Target: a volume per atom of 11.879 Å³ for Nb3W3C5 (Cm), with a tolerance of 0.007 Å³. The setting to vary is the strain along [100] under uniaxial stress, and the calculations use PBE in Quantum ESPRESSO. The settings available for the runs are 0, +0.8, +1.6 and +2.4 %, and no others.

At 0 %, the first result is 11.742 Å³. Because stretching a crystal usually gives it more volume and the current value is too low, the next setting to try is +0.8 %. This yields 11.786 Å³. A linear estimate based on the last two runs gives +2.49 %. Next is +2.4 %, the closest available setting, with a result of 11.878 Å³. The result matches the target within the tolerance, so we stop here.